**Adjusting the share of Co replaced by Cu to set the density of states near the Fermi level of CoPdO2 (R-3m)**

For CoPdO2 (R-3m), the question is which share of Co replaced by Cu brings the density of states near the Fermi level to 0.736 states/eV per atom, within 0.020 states/eV per atom. Runs with SOGGA11 in VASP settle it. A word on the structures: they were relaxed with r2SCAN before the calculations reported here. For this question the available settings are 0, 25, 50, 75 and 100 %, and the answer must be drawn from among them.

The search starts at 25 %, where the calculation gives 0.511 states/eV per atom. Too low, then. To learn which way the value moves, a second run is made at 50 %, yielding 0.618 states/eV per atom. A linear estimate from the last two runs places the target near 78 %. We take the nearest available setting, 75 %, and obtain 0.737 states/eV per atom. The result meets the target of 0.736 states/eV per atom within the tolerance, which ends the search after three runs.